Using PBE0@PBE in GPAW, we will calculate the band gap of 13 crystals that contain sulfur one by one until we find one at 2.357 eV, allowing a deviation of 0.030 eV. The structures used here were relaxed beforehand with a different method, PBE+D3(BJ). The mean atomic mass of each candidate is already known, as listed in the table below.

| candidate | structure | mean atomic mass (u) |
|---|---|---|
| ZrHfSeS3 | Pm | 74.1 |
| Hf3SnS8 | P-3m1 | 75.9 |
| PtSnS4 | C2/m | 73.7 |
| Sb2S3 | Pnma | 67.9 |
| WMoTeS3 | P3m1 | 83.9 |
| In4Se3S | Pm | 91.0 |
| In4SeS3 | P3m1 | 79.3 |
| W2MoSe3S3 | Cm | 88.5 |
| W4Se5S3 | Cm | 102.2 |
| W4SeS7 | Pm | 86.6 |
| SeS | C2 | 55.5 |
| AlGa2In3Se3S3 | Cm | 70.3 |
| SbSBr | Pnma | 77.9 |

Here a trend helps: among crystals that contain sulfur, a higher mean atomic mass mostly goes with a smaller band gap, according to earlier results. This guides which candidate to try next.

Starting with In4Se3S, the calculation yields 1.694 eV.

That falls short, so the next candidate is AlGa2In3Se3S3, with a lower mean atomic mass of 70.3 u. Its result is 2.251 eV.

A straight line through the last two results puts the target at a mean atomic mass of about 66.4 u. Among the crystals left, Sb2S3 comes nearest (67.9 u), and it gives 2.346 eV.

This crystal matches the target, which ends the search after three runs.